This search covers 13 crystals of space group R-3m that contain oxygen. The aim is a volume per atom of 16.40 Å³, within 0.30 Å³, calculated with r2SCAN in the unnamed plane-wave code, one crystal after another. The mean atomic mass is already known for every candidate:

\begin{tabular}{lr}
\hline
candidate & mean atomic mass (u) \\
\hline
LiInAg6O4 & 69.4 \\
CaZnO2 & 34.4 \\
Ba3As2O8 & 53.1 \\
Mg4Zn3O7 & 29.0 \\
InCuO2 & 52.6 \\
Mg6ZnO7 & 23.1 \\
RbErO2 & 71.2 \\
GaAgO2 & 52.4 \\
CoPdO2 & 49.3 \\
Mg3ZnSi2O8 & 23.0 \\
LaAgO2 & 69.7 \\
NaBiO2 & 66.0 \\
LiScO2 & 21.0 \\
\hline
\end{tabular}

Within crystals of space group R-3m that contain oxygen, earlier results show that a higher mean atomic mass mostly means a larger volume per atom. The search relies on this rule for these crystals only. We start with InCuO2 and get 13.67 Å³. Below target, so a higher mean atomic mass is next: LiInAg6O4 (69.4 u) gives 17.99 Å³. A straight line through the last two results puts the target at a mean atomic mass of about 63.2 u. Of the candidates left, NaBiO2 comes nearest (66.0 u) and gives 15.03 Å³. The search ends with no match after three runs. Judging by the results and the guiding rule, the wanted mean atomic mass lies between 66.0 u and 69.4 u, but the untried candidates offer nothing there. The best result remains 15.03 Å³ for NaBiO2.